Aim: a crystal among 8 crystals of four elements with a density of 7.877 g/cm³, within 0.200 g/cm³. Method: PBE in VASP, one candidate at a time.

I use the known mean atomic mass of each candidate, given in this table:

<table>
<tr><th>candidate</th><th>structure</th><th>mean atomic mass (u)</th></tr>
<tr><td>PdPt3SiGe3</td><td>I4mm</td><td>117</td></tr>
<tr><td>HfTiSn2O6</td><td>Fm-3m</td><td>56</td></tr>
<tr><td>GaIn4As2P3</td><td>I-4m2</td><td>77</td></tr>
<tr><td>InAu2PdSn</td><td>P3m1</td><td>147</td></tr>
<tr><td>Si2Ge4SnPb</td><td>I-4</td><td>84</td></tr>
<tr><td>Ba3Nb2PbO9</td><td>P6_3/mmc</td><td>63</td></tr>
<tr><td>Bi4TeSeO4</td><td>C2/m</td><td>111</td></tr>
<tr><td>CaTi2PbO6</td><td>Amm2</td><td>44</td></tr>
</table>

Earlier results for crystals of four elements show that those with a higher mean atomic mass mostly have a higher density. I use this to guide the choice of the next candidate.

1. For the first candidate, GaIn4As2P3, the result is 4.833 g/cm³.
2. The last value is too low. I continue with PdPt3SiGe3, whose mean atomic mass of 117 u is higher, and get 12.188 g/cm³.
3. Drawing a straight line through the last two results gives a mean atomic mass of about 94 u for the target. Of those left, Si2Ge4SnPb is closest, at 84 u. The result is 5.341 g/cm³.
4. The value is below the target. I move to Bi4TeSeO4, whose mean atomic mass is higher (111 u), and obtain 9.187 g/cm³.

Outcome: no crystal found. The window for the mean atomic mass set by the results and the search rule runs from 84 u to 111 u, and I have no untried candidate inside it. Closest result: Bi4TeSeO4, 9.187 g/cm³.